Question: which of 12 crystals of four elements has a maximum zone-centre phonon frequency without LO shift of 773 cm⁻¹, within 20 cm⁻¹? The maximum zone-centre phonon frequency without LO shift is calculated one candidate at a time with PBE in SIESTA.

The candidates and their volumes per atom, as found in earlier calculations, are as follows.

```
candidate,structure,volume per atom (Å³)
Li2TaSbO6,R-3,10.9
Hf2WSiO8,I-4m2,12.1
LuCuIN,P3m1,20.5
Ga3InSb2As2,Amm2,28.9
CaZr2SnO6,P4/mmm,14.4
AlInBiP,Pmm2,29.7
AlPtIrAs,Pmn2_1,16.3
Zn4TeSeS2,P3m1,23.1
LuCuBrN,P3m1,18.8
CaMoPb2O6,Fm-3m,14.6
Na6LiAuS4,C2/m,23.6
AlGaSbN,Pmm2,19.2
```

In earlier results for crystals of four elements, volume per atom and maximum zone-centre phonon frequency without LO shift mostly move in opposite directions: a larger volume per atom goes with a lower maximum zone-centre phonon frequency without LO shift. The next candidate is chosen on that basis. First candidate: LuCuBrN, maximum zone-centre phonon frequency without LO shift 588 cm⁻¹. Too low, so a crystal with a smaller volume per atom is next: CaZr2SnO6 (volume per atom 14.4 Å³). It gives 765 cm⁻¹. That is within the tolerance around the target of 773 cm⁻¹, so this crystal is the answer. The search took two runs.